Finding the biaxial strain in the (100) plane at which Ca2GeO4 (I4/mmm) reaches the wanted minimum direct gap

Using PBEsol in VASP 6.6.1, we search for the biaxial strain in the (100) plane at which the minimum direct gap of Ca2GeO4 (I4/mmm) equals 3.62 eV within 0.02 eV. Only the settings -0.75, 0, +0.75 and +1.5 % are available for runs.

The first run, at 0 %, gives 3.75 eV. Too high. One point gives no direction, so the second run is at +0.75 %, giving 3.62 eV. This is close enough to the target, and the search ends after two runs.